Among 10 crystals of space group C2 that contain oxygen, one with a volume per atom of 14.5 Å³ within 0.3 Å³ is sought. Candidates are calculated one after another using PBE+U in VASP 6.6.1.

Already known for all candidates is the mean atomic mass, shown in the table below.

```
candidate	mean atomic mass (u)
SrCo2Si2O8	30
Na2VFeO4	27
V2Co2O3F9	27
TbFe3B4O12	28
RbFeGe3O8	37
VMn4CdO8	37
CsMnSe2O8	39
BaMn2Sb2O7	50
Sr3Fe2Ge4O14	39
Ca2Co2CuO5	34
```

For crystals of space group C2 that contain oxygen, previous results show a larger volume per atom in most cases where the mean atomic mass is higher. This relation directs the search.

1. For the first candidate, V2Co2O3F9, the calculation gives 13.4 Å³.
2. A result below the target calls for a crystal with a higher mean atomic mass. The next candidate, SrCo2Si2O8 (30 u), gives 14.7 Å³.

This crystal thus meets the target of 14.5 Å³ within the tolerance and ends the search after two runs.